**Young's modulus of CdTe (zinc blende) as a function of share of Te replaced by S**

Goal: find the share of Te replaced by S at which the Young's modulus of CdTe (zinc blende) equals 67.24 GPa to within 3.00 GPa. Method: Stillinger-Weber calculations in LAMMPS. Only the following settings can be used in a run: 0, 25, 50, 75 and 100 %.

The first setting tried is 0 %, which gives 51.71 GPa. The result of the first run, made at the edge of the range of settings, was below the target. This leaves settings on one side only. Of these, 50 % is run next, with the result 67.05 GPa. This result is within the tolerance, and the search ends after two runs.